The task is to find, among 12 crystals of space group R-3, a crystal whose maximum zone-centre phonon frequency without LO shift is 1305 cm⁻¹ within 40 cm⁻¹. Each candidate is computed in turn with PET-MAD-S 1.6 in UPET. The table gives the known mean atomic mass of the candidates.

```
candidate  mean atomic mass (u)
TiZnBr6                      74
TiZnCl6                      41
HfCu2WO6                     59
Li2VSbO6                     28
TiZnI6                      109
ZnSnO3                       46
HfTeH2O6                     40
C                            12
Pt2Bi3Sb                    190
Si                           28
Ge                           73
ZnGeO3                       37
```

For crystals of space group R-3, a higher mean atomic mass mostly goes with a lower maximum zone-centre phonon frequency without LO shift, as earlier results show. We use this to choose.

We begin with ZnGeO3 and obtain 705 cm⁻¹.

To bring the value up, the next candidate has a lower mean atomic mass: C (12 u). It returns 1300 cm⁻¹.

Since this crystal meets the target, the search is complete after two runs.